Question: at which biaxial strain in the (110) plane does the minimum direct gap of AlAs (zinc blende) reach 2.78 eV, within 0.02 eV? Answered by calculations with r2SCAN+D3(BJ) in VASP. Given: calculations can be carried out at -0.75, 0, +0.75 and +1.5 % and at no intermediate or further setting.

The first run is at 0 % and gives 2.75 eV. Since the value is too low and one run cannot show the direction, the next run is at +1.5 %. It gives 2.42 eV. The last step went the wrong way, so -0.75 %, on the other side, is next. It gives 2.79 eV. That meets the target of 2.78 eV within the tolerance, so no further run is needed. For exactly 2.78 eV, interpolation between runs points to about -0.562 %.